At which biaxial strain in the (0001) plane does the volume per atom of ZnCdTe2 (P3m1) reach 33.2 Å³, within 0.1 Å³? I answer this with PBE calculations in VASP 6.6.1. The available settings are -0.75, 0, +0.75 and +1.5 %, and I have no runs between them.

The first run, at 0 %, gives 32.8 Å³.

The last result was too low. Since stretching a crystal usually gives it more volume, the target lies toward +0.75 %, and that run gave 33.2 Å³. With this, the search is done. The result is within the tolerance, and it took two runs.